Finding the biaxial strain in the (0001) plane that gives WMoSe2S2 (P-6m2) a target minimum direct gap

For WMoSe2S2 (P-6m2), the minimum direct gap should come to 1.16 eV, within 0.05 eV. Calculations with HSE06 in PySCF 2.15.1 determine the biaxial strain in the (0001) plane needed. All structures were taken after a relaxation with PBE+D3(BJ). Calculations are available only at the following settings: -3, -1.5, 0, +1.5 and +3 %.

The search begins at +1.5 %, with a result of 0.70 eV. The value is below the target, but the direction is not yet known, so we try -1.5 %. This gives 1.17 eV.

The search is complete, since the result now meets the target of 1.16 eV within the tolerance. It used two runs. The runs, interpolated, give about -1.44 % as the setting for exactly 1.16 eV.